## Searching crystals that contain oxygen for a wanted Debye temperature

The question was which of 12 crystals that contain oxygen had a Debye temperature of 361 K, within 20 K. We calculated the Debye temperature one candidate at a time, with PBE in VASP. Earlier work had computed the volume per atom for all candidates. The values follow.

```
candidate  structure  volume per atom (Å³)
ZnSiO3           R32                 9.196
TiO2          P6_222                20.163
MgCo2O3         P3m1                11.950
HfWO4           Cmmm                12.177
ScAl2GaO6      P-3m1                10.259
LaYO3           P3m1                15.221
LiScO2         P-6m2                11.622
Ba2TiSnO6     P4/mmm                13.785
Sc2TeO2       I4/mmm                16.519
AlGaO3           R32                 9.421
CsS2O6          R-3m                11.511
WO3           P6/mmm                15.396
```

Earlier results for crystals that contain oxygen showed a pattern. Those with a larger volume per atom mostly had a lower Debye temperature. This guided the choice. The first candidate was HfWO4. Its Debye temperature came out as 424 K. Above the target. A crystal with a larger volume per atom was needed. We took Ba2TiSnO6 (13.785 Å³), which gave 529 K. This time the rule of thumb failed. Ba2TiSnO6 was further from the target. So volume per atom was not all that counted, and we continued. To bring the value down, we select Sc2TeO2, whose volume per atom of 16.519 Å³ is larger, and obtain 376 K. This was the one. It met the target of 361 K, and the search ended after three runs.